# Setting strain along [1-100] under uniaxial stress so that LaGaO3 (R-3c) has the wanted minimum direct gap

Question: at which strain along [1-100] under uniaxial stress does the minimum direct gap of LaGaO3 (R-3c) reach 3.45 eV, within 0.01 eV? Answered with LDA calculations in CP2K. Structures were relaxed beforehand with r2SCAN. Calculations can be done at 0, +1.2, +2.4 and +3.6 % only.

Initial setting +1.2 % gives 3.54 eV. The value is above the target, and the direction is not yet known. Second run at +3.6 % gives 3.36 eV.

Drawing a straight line through the last two results gives about +2.4 %. +2.4 % is the nearest setting and yields 3.45 eV. This meets the target within the tolerance, and no further runs are needed.